Tuning the minimum direct gap of CsLaCl4 (R-3m) through the pressure

The aim of this part of the work was to locate the pressure for which the minimum direct gap of CsLaCl4 (R-3m) equals 4.75 eV within a tolerance of 0.02 eV. The calculations were carried out with rSCAN in GPAW. Since runs are possible only at 0, 1.5, 3, 4.5 and 6 GPa, the answer is restricted to these values.

The first calculation, at 0 GPa, gives 4.63 eV. The opening run used an extreme setting and fell short of the target. This left settings on only one side to test, so 1.5 GPa was tried next and yielded 4.74 eV. This is close enough to the target of 4.75 eV to fall within the tolerance, which ended the search.